The shear modulus of 16 crystals that contain tellurium is calculated one candidate at a time, with SevenNet-0 in SevenNet, until one comes within 1 GPa of 26 GPa.

The table below lists the volume per atom of each candidate as obtained in earlier calculations.

| candidate | structure | volume per atom (Å³) |
|---|---|---|
| Sc2TeO2 | I4/mmm | 16.6 |
| Cu2SnPbTe4 | I-4 | 33.5 |
| FeTeO4F | C2/c | 14.9 |
| Au2HgSiTe4 | I-42m | 32.0 |
| Zn2Hg2Te3Se | Pmm2 | 31.5 |
| KBiTe2 | R-3m | 38.1 |
| MgGa2Te2Se2 | C2 | 29.3 |
| Zn4Te2SeS | C2/m | 21.1 |
| NiTe | NiAs type | 18.5 |
| ZnCd2TeSeS | Pmn2_1 | 28.4 |
| Cd10Hg2Te10SeS | P1 | 35.0 |
| ScAuTe2 | R-3m | 33.3 |
| HgSbTe2 | P-6m2 | 37.9 |
| Mg4TeSeS2 | R3m | 26.7 |
| Zn4Te2SeS | Pm | 25.7 |
| Be7HgTe8 | Pm | 24.2 |

Earlier results for crystals that contain tellurium show that a larger volume per atom mostly goes with a lower shear modulus. This tendency guided the choice of candidates.

The first candidate is KBiTe2, with a calculated shear modulus of 11 GPa.

The value falls short of the target. The next candidate therefore has a smaller volume per atom: Be7HgTe8, at 24.2 Å³, which gives 16 GPa.

This result is too low, so a crystal with a smaller volume per atom is taken next: FeTeO4F, with 14.9 Å³. It gives 26 GPa.

Its value lies within the tolerance, and it is thus the crystal sought.